One candidate at a time, RPBE calculations in ABINIT give the minimum direct gap of 10 crystals that contain carbon, until one reaches 0.9 eV within 0.1 eV. A prior relaxation with PBE provided the crystal structures for these calculations. The known mean atomic mass of the candidates is as follows.

```
candidate        mean atomic mass (u)
SiC (Imm2)                      20.05
HfSi7C8 (P3m1)                  29.45
Si7GeC8 (P3m1)                  22.83
Zr3Si5C8 (P3m1)                 31.89
SiC (P3m1)                      20.05
VGaC2 (P6_3mc)                  36.17
ZrSi7C8 (P3m1)                  23.99
GeC2O6 (C2)                     21.41
TaGaC2 (P6_3mc)                 68.67
Si7SnC8 (P3m1)                  25.71
```

In crystals that contain carbon, the minimum direct gap is mostly smaller when the mean atomic mass is higher, as earlier results show. The search uses this trend to pick candidates. For SiC (P3m1), the first candidate, the result is 2.9 eV. The result is too high, so the next candidate has a higher mean atomic mass: VGaC2, with 36.17 u. It gives 0.8 eV. This crystal is the one that was looked for, and the search ends after two runs.